Our question is at what biaxial strain in the (001) plane the volume per atom of Cr3GaB4 (Pmmm) reaches 9.161 Å³, allowing a tolerance of 0.020 Å³. To answer it, we run calculations with SevenNet-l3i5 in SevenNet. Only 0, +1.2, +2.4 and +3.6 % are available as settings for the runs, and any answer must be chosen from among them.

A first run at 0 % gives us 8.953 Å³. With a value that is too low, we can use what physics tells us to pick the next setting. In this case stretching a crystal usually gives it more volume, which points toward +2.4 %, and that setting gives 9.163 Å³. This is close enough to 9.161 Å³ to count as a match, so no further runs are needed. In total we made two runs.